Screening crystals that contain scandium for a set band gap

Among 12 crystals that contain scandium, we search for one with a band gap of 1.649 eV, within 0.100 eV, calculating each candidate in turn with r2SCAN in GPAW 26.7.0. The structures come from an earlier relaxation with PBE. Below, each candidate appears with its known mean atomic mass.

| candidate | structure | mean atomic mass (u) |
|---|---|---|
| ScGaIn2O6 | P-6m2 | 44 |
| ScCoTe | half-Heusler | 77 |
| ScAg2 | I4/mmm | 87 |
| Sc2CuAg | Heusler | 65 |
| ScAuTe2 | R3m | 124 |
| ScInSiGeO7 | P1 | 34 |
| ScNi5 | P6/mmm | 56 |
| Sc2AgAu | Heusler | 99 |
| Sc2GaInO6 | P-3m1 | 37 |
| YScGaN3 | P3m1 | 41 |
| Sc2Al | P6_3/mmc | 39 |
| ScGa2InO6 | Cm | 40 |

Among crystals that contain scandium, a higher mean atomic mass mostly goes with a smaller band gap, according to earlier results. The search uses this to pick its next candidate. ScGa2InO6 goes first, with a band gap of 2.468 eV. To bring the value down, we try ScNi5, with a mean atomic mass of 56 u, which is higher. It returns 0.000 eV. Drawing a straight line through the latest two points, we expect the target at a mean atomic mass of about 45 u. ScGaIn2O6, with 44 u, is the nearest choice and returns 2.218 eV. The search rule and the data collected over three runs agree on where to look: a mean atomic mass between 44 u and 56 u. The list of untried candidates, however, holds nothing in that interval, and the search ends there. Of all the crystals tested, ScGaIn2O6 comes closest, with 2.218 eV.